Among 13 crystals of two elements, the aim is a maximum zone-centre phonon frequency without LO shift of 691.24 cm⁻¹ (tolerance 20.00 cm⁻¹). Candidates are calculated one by one using PBE in CP2K. The following table gives the known mean atomic mass of every candidate.

| candidate | structure | mean atomic mass (u) |
|---|---|---|
| Ba2Si3 | Imm2 | 71.78 |
| AuPd2 | Immm | 136.60 |
| TaC | rock salt | 96.48 |
| Al2Cu | antifluorite | 39.17 |
| HfPd2 | I4/mmm | 130.44 |
| BaCd | CsCl type | 124.87 |
| LiPb | CsCl type | 107.07 |
| LuSi2 | P6/mmm | 77.05 |
| TiN | NiAs type | 30.94 |
| ZrHf | Cmmm | 134.86 |
| AlCu | CsCl type | 45.26 |
| Ge3Pb | C2/m | 106.27 |
| Au2Bi | cubic Laves | 200.97 |

Earlier results for crystals of two elements show that a higher mean atomic mass mostly goes with a lower maximum zone-centre phonon frequency without LO shift, which guides the choice of candidates. The first candidate is Al2Cu, with a maximum zone-centre phonon frequency without LO shift of 274.38 cm⁻¹. To raise the result, the search moves to a lower mean atomic mass with TiN (30.94 u), which gives 692.33 cm⁻¹. The search concludes with this crystal, which matches the target.